Among 13 crystals that contain tin, a crystal with an effective hole mass of 2.942 mₑ, within 0.090 mₑ, was sought. Candidates were calculated one after another using r2SCAN in VASP 6.6.1. The geometries had been relaxed with a different method, PBE, prior to these calculations. For each candidate, band gap was available from earlier calculations and is shown here.

| candidate | structure | band gap (eV) |
|---|---|---|
| Sn4TeSeS6 | Cm | 0.5 |
| TiSi2SnO8 | Pmmn | 2.2 |
| Ba4SnPbO8 | P2/m | 1.6 |
| Mg2SiSnN4 | I-4 | 2.5 |
| Na4SnS4 | P-42_1c | 2.6 |
| Hf4TiSiGeSnO16 | Pmmm | 2.1 |
| Si5SnC6 | P3m1 | 0.6 |
| SnSiO4 | P-3m1 | 2.2 |
| HfSi2SnO8 | Cm | 3.4 |
| HfTi2SnO8 | P3m1 | 4.3 |
| Si2Ge3Sn | Imm2 | 0.5 |
| Si6SnC7 | R3m | 1.0 |
| Sc2SnPbO6 | R3 | 2.7 |

Among crystals that contain tin, a larger band gap had mostly gone with a larger effective hole mass in earlier results, and the choice was guided by this.

1. The first candidate was Ba4SnPbO8, with an effective hole mass of 1.749 mₑ.
2. To bring the value up toward the target, Sc2SnPbO6 was taken next for its larger band gap of 2.7 eV. The result was 2.888 mₑ.

With a result within the tolerance around the target of 2.942 mₑ, this crystal was taken as the match after two runs.